For Mg2TiSnO6 (R3), the biaxial strain in the (10-10) plane is sought at which the density equals 4.868 g/cm³ to within 0.010 g/cm³. The calculations use PBEsol in VASP. Only the settings -3.6, -2.4, -1.2 and 0 % are available for runs.

A first run is made at 0 %. It gives 4.794 g/cm³. It is known that stretching a crystal usually lowers its density. With the current value too low, this points to -2.4 % as the next setting, which gives 4.938 g/cm³. By a linear estimate from the last two runs, the target lies near -1.2 %. The closest available setting, -1.2 %, gives 4.866 g/cm³. The target is 4.868 g/cm³, and this result falls within the tolerance. The search ends after three runs.

For reference, the runs are collected in the following table in the order carried out.

| strain (%) | density (g/cm³) |
|---|---|
| 0 | 4.794 |
| -2.4 | 4.938 |
| -1.2 | 4.866 |